Determination of the biaxial strain in the (001) plane at which ScGaIn2N4 (Cm) attains a specified density

A value of the biaxial strain in the (001) plane is sought for which ScGaIn2N4 (Cm) has a density of 5.97 g/cm³, within 0.01 g/cm³. The density is calculated with PBEsol using VASP. Only the settings -1.5, -1, -0.5 and 0 % can be used for runs.

At 0 %, a value of 5.90 g/cm³ is obtained.

So far the value is too low. It is known that stretching a crystal usually lowers its density, and the search is therefore moved to -0.5 %, where 5.93 g/cm³ results.

From a straight line through the two latest points, the target is expected at about -1.17 %. A run at -1 %, the nearest possible setting, gives 5.96 g/cm³.

With this result inside the tolerance, the search is complete after three runs.